Our question concerns InSb (zinc blende): for which pressure is its band gap equal to 0.57 eV, within a tolerance of 0.03 eV? We answer it by calculation, using GPAW with TASK. It should be mentioned that the crystal structures were taken from an earlier relaxation with r2SCAN. The calculations can be carried out only at the following settings: 0, 1, 2 and 3 GPa.

The first run, at 0 GPa, gives 0.36 eV. With the first run at an end of the range and its result too low, the remaining candidates lie on one side. 1 GPa is run next and gives 0.51 eV.

Since the last step brought us closer without reaching the target, we continue in the same direction to 3 GPa. The result is 0.75 eV. The target lies between the results at 1 GPa and 3 GPa, so we next try 2 GPa, which lies between them. It gives 0.64 eV. No available setting gives a result within the tolerance. The neighbouring settings 1 GPa and 2 GPa give results on either side of the target of 0.57 eV, yet both miss it. Of these, 1 GPa comes closest, with 0.51 eV. Interpolating linearly between them, we would expect the target at about 1.5 GPa.